Which of 12 single layers has an electron affinity of 5.774 eV, within 0.090 eV? We compute the electron affinity one candidate at a time with PBE in VASP. Below are the band gaps of the candidates, as found in earlier calculations.

```
candidate	band gap (eV)
HfNCl	2.36
TiS3	0.29
Nb2WMoS8	0.00
ZrHf2PtS8	0.91
MgZnCl4	4.49
BrO3	0.97
CuBr	1.56
AlInCdSe4	0.41
Zn3SiGe2Cl18	2.46
Bi2Se2O	1.05
BSb	0.32
MgCl2	6.00
```

Among single layers, a larger band gap has mostly gone with a smaller electron affinity in earlier results. The choice follows this.

Starting with Bi2Se2O, the electron affinity comes out as 4.260 eV. Since the value is too low, we pick TiS3 with its smaller band gap (0.29 eV) and obtain 5.074 eV. Below the target, hence Nb2WMoS8 next, whose band gap of 0.00 eV is smaller. Result: 5.800 eV. That matches 5.774 eV within tolerance, and this crystal is the one looked for, found after three runs.